For LiNbO3 (R3c), a pressure of -0.80 GPa is targeted, with a tolerance of 0.10 GPa. The uniaxial strain along x is varied, and each setting is calculated with PBEsol in the unnamed plane-wave code. The search is restricted to +0.75, +1.5, +2.25 and +3 %, since runs are possible at these settings alone.

Starting at +3 %, the calculation returns -2.88 GPa. It is known that stretching a crystal lowers the pressure in it. With the current value too low, this fixes the side on which the next setting lies. The run at +1.5 % gave -1.55 GPa.

A straight line through the last two runs reaches the target at about +0.65 %. The nearest available setting is +0.75 %, which gives -0.80 GPa. With this result, the target of -0.80 GPa is met within the tolerance. The search is complete.